The maximum atomic spin moment of ReWMo2S8 (P3m1) depends on the biaxial strain in the (0001) plane. Target: 0.383 μB, tolerance 0.010 μB. Each run is a PBE+D3(BJ) calculation in GPAW. The calculations cover 0, +0.75, +1.5 and +2.25 %. No other settings are available.

First run, at 0 %: 0.159 μB. The first run used a setting at the end of the range. Its result was too low. Only settings on one side remain. The next run uses +0.75 %. It gives 0.328 μB.

Right direction, too small a step. We go on to +1.5 %. Result: 0.353 μB. A linear estimate puts the target near +2.40 %. The run at +2.25 %, the nearest available, gives 0.381 μB. The target was 0.383 μB. This result is within the tolerance, so the search stops.